**Selecting one of the crystals that contain silver by band gap**

I looked among 11 crystals that contain silver for a band gap of 1.247 eV, within 0.100 eV. The band gap was calculated for one candidate after another, with HSE06@PBE in GPAW 26.7.0. The crystal structures come from an earlier relaxation with PBEsol. I already had the mean atomic mass for each candidate, as given below.

```
candidate   structure  mean atomic mass (u)
K2AgBiI6        Fm-3m                   116
K2GaAgCl6       Fm-3m                    47
AgSbS2            R-3                    73
Ag5Br2Cl3        Immm                    81
Ag2BrCl          Amm2                    83
NbAg3Te3S         R3m                   104
Li4AgF5          C2/m                    23
NaAgH2O2         Pma2                    27
LiNbAgBiO6         R3                    51
TaNbAg2O6         R-3                    59
RbKAlAgF6       F-43m                    37
```

I relied on a trend seen in earlier results for crystals that contain silver: where the mean atomic mass is higher, the band gap mostly falls.

A first run for Ag2BrCl gives 1.571 eV. Too high, so I looked for a higher mean atomic mass and took NbAg3Te3S (104 u). The result is 1.809 eV. The result for NbAg3Te3S moved away from the target, against the rule of thumb, so the mean atomic mass is not all that counts. I continue the search. Since the result is too high, the next candidate has a higher mean atomic mass. I chose K2AgBiI6 (116 u), which gives 1.281 eV. I therefore take this crystal as the answer to the search, after three runs in total.